Worked problem: a target formation energy among crystals of space group Cmmm that contain tungsten

Sought is a crystal among 11 crystals of space group Cmmm that contain tungsten whose formation energy lies within 0.02 eV/atom of -0.16 eV/atom. Calculations use SevenNet-0 in SevenNet, one candidate after another. From earlier calculations, the candidates have the mean nearest-neighbour distances shown in the table.

```json
[
  {"candidate": "TiW3", "mean nearest-neighbour distance (Å)": 2.71},
  {"candidate": "W5Mo", "mean nearest-neighbour distance (Å)": 2.76},
  {"candidate": "TaW3", "mean nearest-neighbour distance (Å)": 2.72},
  {"candidate": "ThWB4", "mean nearest-neighbour distance (Å)": 2.06},
  {"candidate": "NbW3", "mean nearest-neighbour distance (Å)": 2.73},
  {"candidate": "AgW3", "mean nearest-neighbour distance (Å)": 2.72},
  {"candidate": "TaW", "mean nearest-neighbour distance (Å)": 2.80},
  {"candidate": "NbWSi4", "mean nearest-neighbour distance (Å)": 2.66},
  {"candidate": "WMo3", "mean nearest-neighbour distance (Å)": 2.73},
  {"candidate": "WMo", "mean nearest-neighbour distance (Å)": 2.71},
  {"candidate": "Nb2VW3", "mean nearest-neighbour distance (Å)": 2.68}
]
```

To choose the next candidate, use the trend seen earlier for crystals of space group Cmmm that contain tungsten: those with a larger mean nearest-neighbour distance mostly have a higher formation energy. The first candidate is WMo, with a formation energy of -0.04 eV/atom. That is too high, so a crystal with a smaller mean nearest-neighbour distance comes next: NbWSi4, with a mean nearest-neighbour distance of 2.66 Å. It gives -0.42 eV/atom. By a linear estimate from the last two results, the target lies at a mean nearest-neighbour distance near 2.69 Å. Closest among the rest is Nb2VW3, at 2.68 Å, which gives -0.16 eV/atom. Since this result meets the target within the tolerance, this crystal is the answer.